### A density of states near the Fermi level to order: choosing from crystals of space group P6/mmm that contain boron

Which of 10 crystals of space group P6/mmm that contain boron has a density of states near the Fermi level of 0.10 states/eV per atom, within 0.01 states/eV per atom? I calculated the density of states near the Fermi level with LDA in SIESTA 5.4.2, one candidate at a time.

The table below lists the volume per atom for every candidate, taken from earlier calculations.

| candidate | volume per atom (Å³) |
|---|---|
| TaB2 | 8.84 |
| MnB2 | 7.19 |
| NbB2 | 8.97 |
| MoB2 | 8.53 |
| AlB2 | 8.35 |
| ZrB2 | 9.90 |
| HfB2 | 9.54 |
| ScB2 | 9.58 |
| VB2 | 7.57 |
| MgB2 | 9.35 |

Earlier results for crystals of space group P6/mmm that contain boron show that those with a larger volume per atom mostly have a lower density of states near the Fermi level, and I used this to guide my choice.

The first candidate is VB2, and its density of states near the Fermi level comes out as 0.38 states/eV per atom.

Since the value is too high, I chose ScB2, with a volume per atom of 9.58 Å³, which is larger. The result is 0.30 states/eV per atom.

The value is too high, so the next candidate has a larger volume per atom: ZrB2, at 9.90 Å³, giving 0.10 states/eV per atom.

So this is the crystal the search was meant to find.